I search for the biaxial strain in the (001) plane that gives ZrTiH2 (Pm) a density of 5.009 g/cm³ (tolerance 0.009 g/cm³), calculating with PBE in VASP 6.6.1. The settings available to me are -1.5, -0.75, 0, +0.75 and +1.5 %, and no others.

First run at 0 %: 5.049 g/cm³. The value so far is too high. Since stretching a crystal usually lowers its density, I moved to +0.75 %, which gives 5.005 g/cm³. Close enough to 5.009 g/cm³. I stop the search after two runs.